# Locating a target minimum direct gap for BaTiSnPbO6 (F-43m) by scanning the strain along [001] under uniaxial stress

This work finds, by PBE calculations with ABINIT, the strain along [001] under uniaxial stress for which the minimum direct gap of BaTiSnPbO6 (F-43m) equals 2.76 eV to within 0.01 eV. Runs are available at -2.4, -1.2, 0, +1.2 and +2.4 % and at no intermediate values.

Initially, at +2.4 %, the value is 2.60 eV.

An initial calculation at the limit of the range gave a value below the target. Only settings in one direction are therefore left, and +1.2 % follows with 2.66 eV.

Following a straight line through the latest pair of runs points to roughly −0.8 %. The calculation at −1.2 % returns 2.76 eV.

This lies within the tolerance of the target, so the search ends after three runs.